For BiSbSe3 (R3m), we want the pressure at which its lattice parameter c equals 26.53 Å within 0.03 Å. Runs with PBEsol in VASP settle this. Only the settings 0, 2, 4 and 8 GPa were available for the calculations.

Our first run is at 0 GPa, and it comes out at 27.01 Å.

The value so far is too high. Since pressure usually shortens the lattice parameters, the next setting should lie on the side that corrects this, so we try 4 GPa, which gives 26.55 Å. With this result inside the tolerance, we can stop the search.